At what share of As replaced by P does the volume per atom of InAs (zinc blende) reach 25.40 Å³, within 0.10 Å³? Calculations with PBEsol in Quantum ESPRESSO answer this. Calculations can be run at 0, 25, 50, 75 and 100 % and at no other settings.

The first run, at 0 %, gives 28.24 Å³. The search began at the end of the range. That first value was too high. So the remaining settings all lie on one side. Next comes 25 %, which gives 27.50 Å³.

The next setting comes from a straight line through the last two runs, which gives about 96 %. The nearest available choice is 100 %. The run there gives 25.34 Å³. This is within the tolerance of the target. The search ends.

Runs, in the order performed:

```json
[
  {"share replaced (%)": 0, "volume per atom (Å³)": 28.24},
  {"share replaced (%)": 25, "volume per atom (Å³)": 27.50},
  {"share replaced (%)": 100, "volume per atom (Å³)": 25.34}
]
```